The task was to find which of 10 indium-doped crystals had a substitution energy of 1.062 eV, within 0.100 eV. The substitution energy was calculated with PET-MAD-S 1.6 in UPET 0.3.1 for one candidate at a time.

Earlier calculations had given the change in volume per atom for every candidate. The values were as follows.

| candidate | crystal structure | defect | change in volume (%) |
|---|---|---|---|
| SnC | P6_3mc | In-doped, cell of 32 atoms | 0.40 |
| Si3Ge | P-4m2 | In-doped, cell of 32 atoms | 1.67 |
| AuPd | P4/mmm | In-doped, cell of 32 atoms | 0.80 |
| ZnCd3S4 | P-43m | In-doped, cell of 32 atoms | 0.22 |
| AlCo | CsCl type | In-doped, cell of 32 atoms | 2.34 |
| SnPbSeS | R3m | In-doped, cell of 28 atoms | -0.11 |
| Mo3Si | Fm-3m | In-doped, cell of 32 atoms | 2.01 |
| Si7Ge3 | C2 | In-doped, cell of 30 atoms | 1.76 |
| HfNi2Si2 | I4/mmm | In-doped, cell of 25 atoms | 3.53 |
| TaAl3 | I4/mmm | In-doped, cell of 36 atoms | 1.09 |

Among indium-doped crystals, earlier results indicated that the substitution energy was mostly higher where the change in volume per atom was larger. The search was guided by this.

1. The calculation for the first candidate, In-doped AuPd, gave -1.376 eV.
2. The result was below the target, and we moved to a larger change in volume per atom with In-doped HfNi2Si2 (3.53 %), which gave 2.422 eV.
3. From the last two results, a linear estimate pointed to a change in volume per atom of about 2.55 %. Among the remaining candidates, In-doped AlCo was closest, with 2.34 %, and its result was 2.206 eV.
4. That was too high, so a crystal with a smaller change in volume per atom came next: In-doped TaAl3, whose change in volume per atom was 1.09 %. It gave 1.072 eV.

That result matched 1.062 eV within the tolerance, so the search stopped after four runs.